Runs with PBEsol in VASP are used to determine the biaxial strain in the (001) plane at which Mg3CdHgSe4S (Pm) has a mean nearest-neighbour distance of 2.539 Å, within 0.001 Å. Results can only be obtained for -1.2, 0, +1.2 and +2.4 %.

Starting at 0 %, the result is 2.549 Å. At this stage the result is too high. It is known that stretching a crystal usually moves its atoms apart, so the search moved to -1.2 %, which gave 2.539 Å. This meets the target within the tolerance, so the search is complete after two runs.